Which of 12 crystals that contain gallium has a minimum direct gap of 0.95 eV, within 0.08 eV? The minimum direct gap is computed one candidate at a time with LDA in GPAW 26.7.0. Geometries come from an earlier relaxation with rev-vdW-DF2. The table gives the mean atomic mass, known beforehand for all candidates.

| candidate | structure | mean atomic mass (u) |
|---|---|---|
| GaInS2 | Cm | 62.17 |
| Ga2AsBr | P-6m2 | 73.57 |
| GaB3As2N2 | Pmm2 | 35.00 |
| GaAsP2Te6 | P2_1 | 97.22 |
| Ga7InN8 | Cmm2 | 44.68 |
| GaInBN3 | Cmcm | 39.56 |
| GaGe2SbS5 | P3m1 | 55.23 |
| GaAgBr2Cl2 | C2/m | 68.05 |
| AlGaBN3 | Cmcm | 24.92 |
| AlGaB2N4 | P-6m2 | 21.79 |
| AlGa3B2N6 | Cm | 28.48 |
| GaTe | P-6m2 | 98.66 |

Among crystals that contain gallium, those with a higher mean atomic mass have mostly had a smaller minimum direct gap in earlier results. That guides which candidate to try.

Starting with GaAsP2Te6: 0.26 eV. Too low. A lower mean atomic mass should help, so the next candidate is Ga2AsBr, with a mean atomic mass of 73.57 u. It gives 0.22 eV. The result of Ga2AsBr moved away from the target, so the mean atomic mass is only part of the picture. As the value fell short of the target, GaGe2SbS5, whose mean atomic mass is lower at 55.23 u, was calculated next and gave 0.50 eV. Joining the last two results by a straight line, the target falls at a mean atomic mass of about 25.76 u. Next is AlGaBN3, at 24.92 u: 2.38 eV. A linear estimate from the last two points gives a mean atomic mass of about 47.97 u. Ga7InN8 (44.68 u) is nearest and gives 0.96 eV. So this one matches 0.95 eV, and the search ends here.